This experiment searches 13 crystals of space group R-3m for a density of 4.79 g/cm³, with a tolerance of 0.30 g/cm³. The density of each candidate is obtained separately with PBEsol+D3(BJ) in VASP 6.6.1.

Below is the known mean atomic mass of every candidate.

| candidate | mean atomic mass (u) |
|---|---|
| Bi2Se3 | 131 |
| Te | 128 |
| Sb | 122 |
| Bi2Te3 | 160 |
| C | 12 |
| As | 75 |
| LiPb | 107 |
| MoS2 | 53 |
| Bi | 209 |
| BiTe | 168 |
| CoO | 37 |
| PdPt | 151 |
| GeCN2 | 28 |

Earlier work on crystals of space group R-3m shows that a higher mean atomic mass is mostly found together with a higher density, and this is used to direct the search.

Candidate 1: Bi. Result: 10.66 g/cm³.

This is too high, so a crystal with a lower mean atomic mass is taken next: LiPb, with 107 u. It gives 8.81 g/cm³.

Since the value lies above the target, CoO is chosen for its lower mean atomic mass of 37 u. Its result is 6.47 g/cm³.

Too high. Moving to a lower mean atomic mass, the search takes C, whose mean atomic mass is 12 u, and obtains 2.33 g/cm³.

Estimate (straight line through the last two results): mean atomic mass about 27 u. Nearest remaining: GeCN2 (28 u). Result: 3.42 g/cm³.

Search concluded without a match. On the results so far and the selection rule, the sought crystal should have a mean atomic mass between 28 u and 37 u, yet none of the remaining candidates falls within that interval. The closest value obtained was that of GeCN2, at 3.42 g/cm³.